For Hf4TiC5 (Immm), an in-plane stress of -9.7 GPa is wanted, within 0.9 GPa. The biaxial strain in the (100) plane that gives it is found from MACE-MPA-0 calculations in MACE. The runs are limited to -1.6, -0.8, +0.8 and +1.6 %.

At -0.8 %, a first value of -4.9 GPa is obtained.

-1.6 % is chosen next. The reason is that the current value is too high and more stretching needs more tensile stress. The run at -1.6 % gives -9.9 GPa.

The result is close enough to -9.7 GPa, and the search is complete.